# Setting the share of K replaced by Na to reach a wanted bulk modulus for KH (rock salt)

We want the share of K replaced by Na that brings the bulk modulus of KH (rock salt) to 23.98 GPa, with a tolerance of 0.50 GPa. To find it, we run calculations with PBEsol in VASP 6.6.1 at several settings. The available settings are limited to 0, 25, 50, 75 and 100 %.

As a starting point we take 75 %, which gives 20.96 GPa. The value is below the target, but a single run does not show the direction. A second run at 50 % gives 18.10 GPa. The last step went the wrong way, so we try 100 %, on the other side. This gives 24.13 GPa. We are within the tolerance now, and the search stops. If we interpolate between the runs, the value 23.98 GPa itself lies at about 98.8 %.